## Searching crystals that contain barium for a wanted density of states near the Fermi level

We have 11 crystals that contain barium. We want one with a density of states near the Fermi level of 0.25 states/eV per atom, give or take 0.02 states/eV per atom. Each candidate is calculated in turn with PBE in Elk. These calculations use structures that were relaxed with PBEsol.

The mean atomic mass is available for all candidates:

```
candidate    structure  mean atomic mass (u)
BaRh2      cubic Laves                   114
BaSi2        CdI2 type                    64
BaGa2           P6/mmm                    92
BaSi2           P6/mmm                    64
BaRh2As2        I4/mmm                    99
BaPt2      cubic Laves                   176
BaAl2In2          Imm2                    84
BaAl4           I4/mmm                    49
BaPb              Cmcm                   172
BaAs2           P6/mmm                    96
BaSi              Cmcm                    83
```

Among crystals that contain barium, a higher mean atomic mass mostly goes with a higher density of states near the Fermi level. Earlier results show this. It guides which candidate to try next.

The first candidate is BaGa2. Its density of states near the Fermi level comes out as 0.67 states/eV per atom.

The result is too high. BaAl4 has a lower mean atomic mass, namely 49 u. It comes out at 0.26 states/eV per atom.

The target was 0.25 states/eV per atom. This crystal meets it, so the search stops here.